Using VASP 6.6.1 with PBEsol, we vary the biaxial strain in the (10-10) plane for AlN (wurtzite) until its electronic permittivity comes to 4.67, within 0.01. We can run the calculation at 0, +1, +2 and +3 %, but not at any other setting.

A first run at 0 % yields 4.56. Run one was made at the edge of the available settings. Its value was too low, which leaves settings on one side only. Setting +1 % comes next and gives 4.59.

From the last two runs, a linear estimate gives +3.7 %. At +3 %, the closest available setting, the result is 4.67. That meets the target of 4.67 within the tolerance. The search ends after three runs.

Table of runs to date, in the order performed:

```
strain (%)  electronic relative permittivity
0                                       4.56
1                                       4.59
3                                       4.67
```